**Identifying a crystal with a specified effective electron mass among crystals that contain arsenic**

We looked for an effective electron mass of 0.630 mₑ, within 0.020 mₑ, among 11 crystals that contain arsenic. One candidate at a time was calculated with r2SCAN in GPAW. The table below lists the minimum direct gap of each candidate, taken from earlier calculations.

| candidate | structure | minimum direct gap (eV) |
|---|---|---|
| AlIn4As4P | Cm | 0.620 |
| Al4Cu2AsPSe4 | C222 | 1.224 |
| Na3AsSe3 | R3c | 2.178 |
| Ca4As2Se | P-6m2 | 0.569 |
| KZn4As3 | P4/mmm | 0.385 |
| Ga5InAs3P3 | P3m1 | 1.158 |
| Ga4As3P | Cm | 1.240 |
| AlGa4InAs6 | P3m1 | 0.568 |
| AlGa3AsP3 | R3m | 1.685 |
| Mg4As2Se | P-6m2 | 1.168 |
| In4As3P | I-42m | 0.329 |

Earlier results for crystals that contain arsenic show that those with a larger minimum direct gap mostly have a larger effective electron mass. This trend guides the choice of candidates.

Mg4As2Se was calculated first and gave an effective electron mass of 0.164 mₑ. The value was too low. The next candidate, Na3AsSe3, has a larger minimum direct gap of 2.178 eV, and it gave 0.945 mₑ. From the last two results, a linear estimate puts the target at a minimum direct gap of roughly 1.771 eV. Among those left, AlGa3AsP3 is nearest with 1.685 eV. It yielded 0.355 mₑ. The search ended without a match. Given the results so far and the rule that guided the search, the wanted crystal should have a minimum direct gap between 1.685 eV and 2.178 eV. None of the untried candidates falls within this interval. The closest result was that of AlGa3AsP3, at 0.355 mₑ.